The search concerns 9 crystals that contain zirconium, of which one with a formation energy of -0.6076 eV/atom (within 0.1000 eV/atom) is wanted. Each formation energy is calculated separately with LDA in SIESTA.

The candidates are listed below together with their mean nearest-neighbour distance, taken from earlier calculations.

```
candidate   structure  mean nearest-neighbour distance (Å)
BaCaZr2O6        Pmm2                                2.143
ZrS2           P2_1/c                                2.521
Ba2ZrSnO6      P4/mmm                                2.228
Zr2SiGe          Pmmm                                2.720
ZrTaC2           P2/m                                2.237
ZrTa2MoSi2       Fmm2                                2.584
ZrTiO4           P2_1                                1.981
ZrTaCN           P3m1                                2.241
Ba2ZrTaO6       Fm-3m                                2.189
```

For crystals that contain zirconium, a larger mean nearest-neighbour distance has mostly been found together with a higher formation energy. The next candidate is chosen on this basis.

The search starts with Ba2ZrSnO6, giving -3.2386 eV/atom. The value lies below the target. The next candidate, ZrTa2MoSi2, has a larger mean nearest-neighbour distance (2.584 Å) and yields -0.5636 eV/atom. This crystal is therefore the one sought, and the search is ended.